The task is to find the pressure at which Ba2SrO3 (P-3m1) has a volume per atom of 20.1 Å³, to within 0.1 Å³. The calculations use PBE in GPAW 26.7.0. The choice of settings is limited to 0, 1, 2, 3 and 4 GPa.

A first run at 0 GPa returns 20.5 Å³. It is known that pressure lowers the volume per atom. The value so far is too high, so the next run uses 1 GPa, with a result of 20.2 Å³. The value is close enough to the target, so the search ends after two runs.